## Search over biaxial strain in the (0001) plane for a chosen band gap of Ge3N4 (P6_3/m)

The task is to find the biaxial strain in the (0001) plane at which the band gap of Ge3N4 (P6_3/m) reaches 1.365 eV, within 0.040 eV. Each run is an LDA calculation in GPAW. These calculations start from structures relaxed with another method, PBE. The workflow accepts 0, +1, +2 and +3 % as settings and no others.

The first run, at 0 %, gives 1.838 eV. With the first run at an end of the range and its value too high, only one direction is left to explore. The workflow continues with +2 %: 1.351 eV. With this result inside the tolerance, the workflow finishes after two runs. Interpolation between the runs places the exact value of 1.365 eV at about +1.94 %.